# Share of Si replaced by Sn and the lattice parameter a of SiC (zinc blende)

Calculations with PBE in GPAW show at which share of Si replaced by Sn the lattice parameter a of SiC (zinc blende) comes to 5.0820 Å, within 0.0300 Å. The available settings are 0, 25, 50, 75 and 100 %. No others can be used.

First, a run at 50 %. It gives 4.7243 Å.

This is too low. One run does not show which way to go. So a second run is made at 100 %. It gives 5.0787 Å.

The target of 5.0820 Å is reached at 100 %, with 5.0787 Å.